We want to find the pressure that brings the lattice parameter c of TiNiGe (Pnma) to 7.11 Å, with a tolerance of 0.01 Å, using PBE calculations in CP2K. Only the settings 0, 3, 6 and 9 GPa are open to calculation, so the search proceeds over this list alone.

Starting at 0 GPa, we find 7.18 Å. At this stage the value is too high. It is known that pressure usually shortens the lattice parameters, and so the setting 3 GPa should bring the value closer to the target. The run gives 7.14 Å. Drawing a straight line through the last two results, we expect the target near 5.2 GPa. We therefore run at 6 GPa, the closest setting available, and obtain 7.11 Å. This is within the tolerance of the target, so the search ends here.